### Search over biaxial strain in the (0001) plane for a target mean nearest-neighbour distance in NiS (NiAs type)

Calculations with PBEsol in VASP were run to find the biaxial strain in the (0001) plane that brought the mean nearest-neighbour distance of NiS (NiAs type) to 2.320 Å within 0.001 Å. No runs could be made outside the settings -2.25, -1.5, -0.75 and 0 %.

The search started at 0 %, which gave 2.340 Å.

The last result was too high. The next setting, −1.5 %, was chosen on the side indicated by the fact that stretching a crystal usually moves its atoms apart. It gave 2.326 Å.

By linear estimate from the two latest runs, the target lay near −2.14 %. The next run used −2.25 % and gave 2.320 Å.

This was within the tolerance, and the search ended after three runs.